### Searching over the strain along [001] under uniaxial stress for a wanted volume per atom in Zn2GaCuS4 (I-42m)

The question is at what strain along [001] under uniaxial stress the volume per atom of Zn2GaCuS4 (I-42m) equals 19.14 Å³, give or take 0.01 Å³. Each run is an r2SCAN calculation in the unnamed plane-wave code. The choice is limited to -1, 0, +1 and +2 %. Settings in between can't be run.

We start at 0 % and get 19.07 Å³. The value so far is too low. Since stretching a crystal usually gives it more volume, the next setting to try is +2 %. It gives 19.17 Å³. The linear estimate from the last two runs is about +1.4 %. The closest available setting is +1 %, and it gives 19.12 Å³. No available setting hits 19.14 Å³. It lies between the results of the neighbouring settings +1 % and +2 %, and both miss the tolerance. Closest is +1 % at 19.12 Å³. By linear interpolation, the target would be reached at about +1.4 %.